Using r2SCAN in GPAW 26.7.0, I searched for the pressure at which Ge (diamond) has a mean nearest-neighbour distance of 2.449 Å, within 0.001 Å. Only the settings 0, 0.5, 1 and 2 GPa are open to calculation here.

At 0 GPa, the first run gives 2.460 Å. The current value is too high. From physics, pressure usually brings the atoms closer together. The next setting is therefore 1 GPa, and there the value is 2.449 Å. I accepted this value, since it lies within the tolerance, and made no further runs.